# Al2AsP (R3m): setting the mean nearest-neighbour distance through the choice of pressure

I searched for the pressure that gives Al2AsP (R3m) a mean nearest-neighbour distance of 2.3231 Å, accepting a deviation of 0.0030 Å. All runs used PET-OMAD-S with UPET. Calculations can only be run at the following settings: 0, 2, 4 and 8 GPa.

At 4 GPa, the calculation gives 2.3550 Å.

Because pressure usually brings the atoms closer together, and the current value is too high, the appropriate next step is 8 GPa. The run there gives 2.3247 Å.

This agrees with 2.3231 Å within the tolerance, so no further runs are needed.